# Tuning the mean nearest-neighbour distance of AlAgO2 (P6_3/mmc) by strain along [0001] under uniaxial stress

For AlAgO2 (P6_3/mmc), the strain along [0001] under uniaxial stress is adjusted until the calculated mean nearest-neighbour distance lies within 0.0010 Å of 1.9910 Å. All runs use MS-PBEl in VASP. Calculations are available only at the following settings: 0, +1, +2 and +3 %.

The search begins at +3 %, where the value obtained is 1.9984 Å. The current result is too high, and stretching a crystal usually moves its atoms apart. The search therefore moves to +1 %. Result: 1.9837 Å. A straight line through the two most recent runs puts the target at roughly +2.0 %. The next run uses +2 %, the closest possible setting, and yields 1.9910 Å. With this result the target of 1.9910 Å is reached within the tolerance, and the search stops.